In this example we had 10 crystals of space group P-6m2 that contain nickel and wanted to find one with an elastic constant C11 of 279 GPa, within 7 GPa. We calculated the elastic constant C11 with SevenNet-l3i5 in SevenNet, one candidate at a time.

Before starting, we collected the formation energy of every candidate from earlier calculations, as shown in the following table.

| candidate | formation energy (eV/atom) |
|---|---|
| Ni5Pd | 0.05 |
| FeCo4Ni3 | -0.04 |
| Sr2NiCuAs2 | -0.80 |
| MgNi4Si | -0.31 |
| EuAl9NiPd | -0.42 |
| Ni4SiSn | -0.28 |
| Ni4GeSn | -0.20 |
| Sc2NiGeN4 | -0.59 |
| Sr2Cd5Ni5 | -0.09 |
| Fe3Co4Ni | -0.07 |

Among crystals of space group P-6m2 that contain nickel, a higher formation energy had mostly gone together with a higher elastic constant C11 in earlier results. This pattern helped us decide which candidate to try.

1. The first candidate was MgNi4Si, and its elastic constant C11 came out as 260 GPa.
2. The result was below the target. We therefore picked Ni4GeSn, with a higher formation energy of -0.20 eV/atom, and got 198 GPa.
3. Here the rule of thumb failed: the result for Ni4GeSn was further from the target than before. Other things besides the formation energy played a part, so we went on. We were below the target. Following the rule of thumb, we tried FeCo4Ni3, whose formation energy of -0.04 eV/atom is higher. The result was 290 GPa.
4. From a linear estimate through the last two points, the target lay near a formation energy of -0.06 eV/atom. The nearest candidate left was Fe3Co4Ni, with -0.07 eV/atom. Its result was 281 GPa.

This was the crystal we had been looking for, so the search stopped here.